The target is a basal-plane product of resistivity and mean free path of 10.308 ×10⁻¹⁶ Ω m² for IrO2 (rutile), with a tolerance of 0.040 ×10⁻¹⁶ Ω m². We vary the strain along [001] under uniaxial stress and calculate each setting with PBEsol in VASP 6.6.1. Keep in mind that calculations can be run only at -3, -1.5, 0, +1.5 and +3 %, so the answer has to be one of these settings.

At 0 %, the first calculation gives 10.720 ×10⁻¹⁶ Ω m².

Since the result is too high and the direction is not yet known, a second run follows at +3 %, giving 11.051 ×10⁻¹⁶ Ω m².

A linear estimate from the last two runs puts the target near −3.7 %. We run at −3 %, the closest setting available, and get 10.297 ×10⁻¹⁶ Ω m².

Since this is within the tolerance, we stop here.